This search looks for the pressure that brings the minimum direct gap of H2SeC4N (P2_1/c) to 3.633 eV. A deviation of up to 0.007 eV is accepted. All runs use MN12-SX in VASP 6.6.1. Structural relaxation was done separately, using HSE06+D3. Calculations could be carried out at 0, 0.5, 1 and 1.5 GPa and at no other settings.

The first run, at 1 GPa, gives 3.651 eV. The value is too high. A single run cannot show the trend, so we also run at 0.5 GPa. That gives 3.692 eV.

The change made things worse. We therefore go to the other side, at 1.5 GPa. It gives 3.617 eV. The target of 3.633 eV is not reached within the tolerance by any available setting. It lies between the results of the neighbouring settings 1 GPa and 1.5 GPa. The nearer result is 3.617 eV, obtained with 1.5 GPa. A linear estimate places the target at about 1.26 GPa.